Using VASP with PBE, the search determines the strain along [001] under uniaxial stress at which the density of Hf3NbO8 (Pmm2) equals 9.46 g/cm³, within a tolerance of 0.01 g/cm³. Runs are possible only at the following settings: -2.25, -1.5, -0.75 and 0 %.

At 0 %, the starting point, the result is 9.40 g/cm³. The value obtained so far is too low. Because stretching a crystal usually lowers its density, the search moves to -0.75 %, which gives 9.46 g/cm³. This result lies within the tolerance around the target of 9.46 g/cm³, so the search stops here after two runs.